To find a crystal among 12 point defects in crystals that contain bismuth with a change in volume per atom of -0.73 % to within 0.10 %, sequential rVV10 calculations were carried out in the unnamed code.

Prior calculations supplied the distance to the site's neighbours for the candidates, which is tabulated as follows.

| candidate | crystal structure | defect | mean distance to neighbours (Å) |
|---|---|---|---|
| GeBi2Sb2Te7 | P3m1 | In-doped, cell of 36 atoms | 3.120 |
| BiTe | P-3m1 | S-doped, cell of 36 atoms | 2.846 |
| Bi2Te2S | R-3m | Si-doped, cell of 35 atoms | 2.986 |
| GeBiSb3Te7 | P3m1 | Ga-doped, cell of 48 atoms | 3.084 |
| SnBiSbTe4 | C2/m | Ag-doped, cell of 42 atoms | 3.089 |
| GeBiTe3 | P-31m | P-doped, cell of 30 atoms | 2.351 |
| Pb2Bi2Te5 | P-3m1 | 25% Ga | 2.858 |
| SiBi4Te7 | P-3m1 | Sn-doped, cell of 48 atoms | 3.218 |
| BiTeF | P6_3mc | As-doped, cell of 24 atoms | 2.863 |
| Bi3SbTe5Se | R3m | I-doped, cell of 40 atoms | 3.254 |
| Bi3Se4 | R-3m | S-doped, cell of 28 atoms | 3.078 |
| Bi4Sb2Te9 | C2/m | Ge-doped, cell of 30 atoms | 3.110 |

Earlier results for point defects in crystals that contain bismuth showed that those with a larger distance to the site's neighbours mostly had a larger change in volume per atom. This trend guided the choice of candidates.

1. For Sn-doped SiBi4Te7, calculated first, the change in volume per atom came out as -0.42 %.
2. The result exceeded the target, so a candidate with a smaller distance to the site's neighbours was calculated next. For In-doped GeBi2Sb2Te7, with 3.120 Å, the result was -0.21 %.
3. The result for In-doped GeBi2Sb2Te7 moved away from the target, contrary to the rule of thumb, so the distance to the site's neighbours did not determine the outcome alone. The search continued. To lower the result, we selected Si-doped Bi2Te2S, whose distance to the site's neighbours of 2.986 Å was smaller, and obtained -1.44 %.
4. A linear estimate from the last two results indicated a distance to the site's neighbours of about 3.063 Å. The nearest remaining candidate, S-doped Bi3Se4 (3.078 Å), yielded -0.72 %.

The candidate S-doped Bi3Se4 met the target of -0.73 % with -0.72 %, after four runs.